Goal: find which of 14 films with (11-20) faces comes to an ionisation energy of 5.53 eV, within 0.10 eV. I ran LDA in VASP, one candidate after another.

From earlier calculations I have the band gap for every candidate:

```
candidate          crystal structure             film  band gap (eV)
Al2In3AsP4(11-20)                R3m            4.0 Å           1.80
Ga2GeTe(11-20)                   R3m            8.3 Å           0.50
YAgSe2(11-20)                   P3m1            4.1 Å           1.69
ZnSiN2(11-20)                    R3m            9.1 Å           1.21
RbLiO(11-20)                P6_3/mmc            5.1 Å           1.19
InN(11-20)                  wurtzite            3.5 Å           1.02
MgZnO2(11-20)                   R-3m            4.5 Å           0.29
SiGeSn2(11-20)                   R3m  4.2 Å, H-capped           1.64
Cd5Te4S(11-20)                   R3m            6.7 Å           1.44
Ge3Sn(11-20)                     R3m  8.3 Å, H-capped           0.68
MgCdTe2(11-20)                  P3m1            4.5 Å           2.55
ScAlO3(11-20)                    R-3           10.0 Å           3.64
Y2ScInN4(11-20)                 R-3m            8.3 Å           0.61
Ba2PCl(11-20)                   R-3m            9.1 Å           1.01
```

For films with (11-20) faces, earlier results point to a pattern: a larger band gap usually comes with a higher ionisation energy. That is what I went by here.

I began with Ge3Sn(11-20) and got 4.57 eV. Since the result is below the target, I picked Cd5Te4S(11-20), with a larger band gap of 1.44 eV. Its result is 5.51 eV. This is the crystal I was looking for, so the search ends here.